For KTiSeO (Pmm2), the biaxial strain in the (100) plane is varied until the density equals 3.307 g/cm³ within 0.007 g/cm³. All runs use PBEsol in Quantum ESPRESSO. Calculations are possible at -1.5, -0.75, 0, +0.75 and +1.5 % and at no other setting.

A first run at -1.5 % gives 3.344 g/cm³. The value so far is too high. Since stretching a crystal usually lowers its density, 0 % was run next. It gave 3.275 g/cm³. A straight line through the last two runs reaches the target at about -0.70 %. The nearest available setting, -0.75 %, gives 3.310 g/cm³. The target is reached within the tolerance, and the search is stopped.